At what strain along [100] under uniaxial stress does the volume per atom of La3NbO7 (Cmcm) reach 15.12 Å³, within 0.01 Å³? We answer this with calculations using MACE-MPA-0 in MACE. Only the following settings are available for runs: -4.5, -3, -1.5 and 0 %.

A first calculation at 0 % yields 15.23 Å³. The value so far is too high. Since stretching a crystal usually gives it more volume, the next setting should be -1.5 %. The run at -1.5 % gives 15.18 Å³. The linear estimate from the last two runs is about -3.3 %. The nearest setting we can use is -3 %, and it yields 15.12 Å³. This result is close enough to the target of 15.12 Å³, and we stop here after three runs.